Target: a formation energy of −1.97 eV/atom (within 0.02 eV/atom) for TiRu3O8 (Immm). The share of Ru replaced by Ge is varied and each setting is calculated with SevenNet-0 in SevenNet 0.13.0. The answer is limited to the computed settings, which are 0, 33.3, 66.7 and 100 %.

First run: 0 %, giving −1.49 eV/atom. Because the first run, at the end of the range, gave too high a value, all remaining candidates lie on one side. The next is 66.7 %, with a result of −1.79 eV/atom. Since the last step fell short in the right direction, the search moves on to 100 %. The result is −1.98 eV/atom. This satisfies the tolerance. No more settings are tried. Interpolation between the runs puts the exact value of −1.97 eV/atom at about 98.2 %.